**The effective hole mass of crystals that contain scandium and a search for a set value**

Among 15 crystals that contain scandium, we search for an effective hole mass of 1.821 mₑ, with a tolerance of 0.090 mₑ. The effective hole mass is calculated for one candidate after another, with PBEsol in GPAW. Before these calculations, the structures had been relaxed with a different method, PBE. The following table gives the minimum direct gap of every candidate, taken from earlier calculations.

```
candidate          minimum direct gap (eV)
ScGaN2 (P3m1)                         2.17
ScGaN2 (Cm)                           2.78
ScAlO3 (R3c)                          4.73
Sc2AlGaO6 (R3)                        4.43
ScAl2GaN4 (P4mm)                      0.71
Y2ScInN4 (Pmmm)                       0.60
ScNbSi2O8 (I-4m2)                     2.98
La2ScAl3O9 (Cmmm)                     2.45
ScB3O6 (C2)                           4.46
Sc3InO6 (Cm)                          3.41
YScAl2N4 (Pmm2)                       0.88
ScAlBi2O6 (P-6m2)                     1.49
Sc2SeO2 (I4/mmm)                      1.96
LaLuSc2O6 (R32)                       3.70
ScNbPb2O6 (Amm2)                      2.76
```

I used a trend from earlier results for crystals that contain scandium. In these, a larger minimum direct gap mostly comes with a larger effective hole mass.

We start with ScB3O6. The result is 2.206 mₑ. This is too high. So we pick a crystal with a smaller minimum direct gap: LaLuSc2O6, with 3.70 eV. It gives 0.811 mₑ. From the last two results, a straight line suggests a minimum direct gap near 4.25 eV. We take Sc2AlGaO6, whose minimum direct gap is 4.43 eV. The result is 1.810 mₑ. This is within the tolerance of the target. So this is the crystal we were looking for.